Which of 11 sheets that contain bismuth has an energy above the bulk of 0.65 J/m², within 0.01 J/m²? The energy above the bulk is calculated with PET-OMAD-S+D3(BJ) in UPET 0.3.1, one candidate at a time.

Table of layer spacings for the candidates, taken from earlier calculations:

| candidate | form | layer spacing (Å) |
|---|---|---|
| BiSb3Te3Se3 | 2 layers | 9.515 |
| Bi2Sb2Te2SeS3 | 2 layers | 9.259 |
| BiSbTeSe2 | 2 layers | 9.360 |
| Bi2S3 | 2 layers | 8.945 |
| GeSnBi4Se8 | 2 layers | 13.026 |
| CaBiS2F | 2 layers | 13.458 |
| Bi3SbTe6 | 2 layers | 9.877 |
| Bi3SbTe3Se3 | 2 layers | 9.725 |
| Bi2Se3 | 2 layers | 9.314 |
| Bi2Te3 | 2 layers | 9.938 |
| BiSbTe2S | 3 layers | 9.528 |

Past results for sheets that contain bismuth: where the layer spacing is larger, the energy above the bulk is mostly higher too. Choosing candidates on that basis.

Run 1: Bi3SbTe6, with an energy above the bulk of 0.74 J/m². Result above target. Next candidate Bi2S3, whose layer spacing of 8.945 Å is smaller. It gives 0.57 J/m². From a linear estimate the target should lie at a layer spacing of about 9.384 Å. The nearest candidate still untried is BiSbTeSe2, at 9.360 Å, which gives 0.70 J/m². A straight line through the last two results puts the target at a layer spacing of about 9.200 Å. Nearest of those left is Bi2Sb2Te2SeS3, at 9.259 Å, and it gives 0.63 J/m². Going to a larger layer spacing because the value is too low: Bi2Se3, layer spacing 9.314 Å, result 0.65 J/m². Bi2Se3 meets the target with 0.65 J/m², after five runs.